The aim was to find the biaxial strain in the (110) plane at which KLi2BN2 (I4/mmm) has a volume per atom of 11.738 Å³, to within 0.010 Å³, using PET-MAD-S 1.6 calculations in UPET. The available runs are restricted to 0, +0.5, +1 and +1.5 %, and intermediate settings were not computed.

The first run, at 0 %, gives 11.643 Å³. The value so far is too low, and since stretching a crystal usually gives it more volume, the next run moved to +0.5 %, which gave 11.738 Å³. This lies within the tolerance around the target of 11.738 Å³, so the search ends after two runs.